### Screening of crystals that contain rubidium for a target mean nearest-neighbour distance

Which of 12 crystals that contain rubidium has a mean nearest-neighbour distance of 2.36 Å, within 0.06 Å? Candidates are calculated one after another with PET-OMat-S, run in UPET.

For guidance, the already known mean atomic mass of every candidate is tabulated below.

| candidate | mean atomic mass (u) |
|---|---|
| CsRbSnBr6 (F-43m) | 90.7 |
| RbAu5 (P6/mmm) | 178.4 |
| CsRbCd2F6 (Fm-3m) | 55.7 |
| RbNbN2 (R-3m) | 51.6 |
| Rb3Bi (P6_3/mmc) | 116.3 |
| RbBiSe2 (R-3m) | 113.1 |
| Rb2PtC2 (P-3m1) | 78.0 |
| Rb4CrPtF12 (R-3m) | 45.4 |
| Cs2RbGa9 (I-4m2) | 81.6 |
| Rb2Cd2I3Cl3 (P-4m2) | 88.3 |
| Rb3Bi (Fm-3m) | 116.3 |
| RbBSe3 (P2_1/c) | 66.6 |

Earlier results for crystals that contain rubidium show that those with a higher mean atomic mass mostly have a larger mean nearest-neighbour distance. This was used to guide the choice.

For Rb3Bi (P6_3/mmc), taken first, the mean nearest-neighbour distance is 3.81 Å. Above target, so the next candidate has a lower mean atomic mass: Rb4CrPtF12 at 45.4 u, giving 2.18 Å. A straight line through the last two results puts the target at a mean atomic mass of about 53.2 u. Of those left, RbNbN2 comes nearest (51.6 u) and gives 2.34 Å. The crystal sought has been found.